## A search over crystals of space group Pmmm that contain ruthenium for a target net spin moment per atom

Among 12 crystals of space group Pmmm that contain ruthenium, which one has a net spin moment per atom close to 0.712 μB? We accept anything within 0.040 μB. Each run is a PBE calculation in VASP.

We start from what earlier calculations give us. That is the mean nearest-neighbour distance of every candidate, listed below.

| candidate | mean nearest-neighbour distance (Å) |
|---|---|
| MnRu3 | 2.6258 |
| CoNiRu2 | 2.5819 |
| TiIrRu2O8 | 1.9739 |
| SrCaTiRuO6 | 2.1054 |
| CoNiPdRu | 2.5864 |
| BaSrZrRuO6 | 2.1940 |
| MnPd2Ru | 2.7079 |
| Hf2RuSiN4 | 2.0747 |
| IrRu2MoO8 | 1.9689 |
| MnPdPtRu | 2.7181 |
| Fe2PdRu | 2.5824 |
| CoNiPtRu | 2.5967 |

Among crystals of space group Pmmm that contain ruthenium, earlier results link the two properties. A larger mean nearest-neighbour distance mostly comes with a larger net spin moment per atom. That guides the next choice.

First up is TiIrRu2O8, which gives 0.010 μB. The value is below the target. Next comes a crystal with a larger mean nearest-neighbour distance: CoNiRu2, at 2.5819 Å. Its result is 0.345 μB. The result is too low, so the next mean nearest-neighbour distance should be larger. MnPdPtRu has 2.7181 Å. It gives 0.720 μB. This is close enough to 0.712 μB. So this crystal is the one we wanted.